Task: determine the biaxial strain in the (001) plane for which the density of Si (diamond) equals 2.395 g/cm³ to within 0.005 g/cm³, using PBEsol calculations in Quantum ESPRESSO 7.5. We may carry out runs at -3.6, -2.4, -1.2 and 0 % and at no intermediate or additional settings.

The first run, at 0 %, gives 2.328 g/cm³. The current result is too low. Given that stretching a crystal usually lowers its density, -1.2 % is the sensible next choice, and it yields 2.362 g/cm³. A straight line through the last two runs reaches the target at about -2.4 %. The nearest available setting is -2.4 %, which gives 2.398 g/cm³. That lies within the tolerance, and the search is complete after three runs.